This section follows a search for the strain along [001] under uniaxial stress that gives YbNi2Ge2 (I4/mmm) a density of states near the Fermi level of 1.55 states/eV per atom, within 0.01 states/eV per atom, the density of states near the Fermi level being calculated with WC in FLEUR MaX-R8.1. All structures had first been relaxed with r2SCAN, and the present calculations were carried out on these relaxed structures. Only the settings -1.5, 0, +1.5 and +3 % are open to calculation, which means that the value in question has to be located within this fixed set.

At +1.5 %, the starting point, the result is 1.48 states/eV per atom. As the result is too low and one run is not enough to tell the direction, we try +3 % next, which gives 1.43 states/eV per atom. A straight line through the last two runs reaches the target at about -0.6 %. The nearest available setting is 0 %, which gives 1.52 states/eV per atom. On a linear estimate based on the last two runs the target lies at roughly -1.0 %. Of the settings available, -1.5 % comes closest, and there the result is 1.55 states/eV per atom. The value is within the tolerance, so the search stops at this point.